This search goes through 11 crystals of space group Pm that contain selenium to find one with a minimum direct gap of 0.17 eV, within 0.03 eV. The minimum direct gap is calculated for one candidate at a time, using PBEsol+D3(BJ) in GPAW. These calculations start from structures that had already been relaxed with PBE+D3(BJ). The mean atomic mass is already known for every candidate, as listed below.

| candidate | mean atomic mass (u) |
|---|---|
| GaIn3Se3S | 85 |
| Bi2SeS2 | 112 |
| BiSb3Te4Se2 | 124 |
| In2SeS | 85 |
| Sb4Te4SeS | 111 |
| Ga4Se3S | 68 |
| Ga2In6Se5S3 | 82 |
| Al4Se3S | 47 |
| In4Se3S | 91 |
| Bi2Sb2Te3Se3 | 128 |
| Sn2SeS3 | 69 |

For crystals of space group Pm that contain selenium, earlier results suggest that the mean atomic mass and the minimum direct gap tend to move in opposite directions: a higher mean atomic mass mostly means a smaller minimum direct gap. That guides which candidate to try.

We start with Sn2SeS3, which gives 0.77 eV.

The result is above the target, so we move to a higher mean atomic mass and try BiSb3Te4Se2, at 124 u. It gives 0.16 eV.

The result falls inside the tolerance, so this crystal is the one we were after.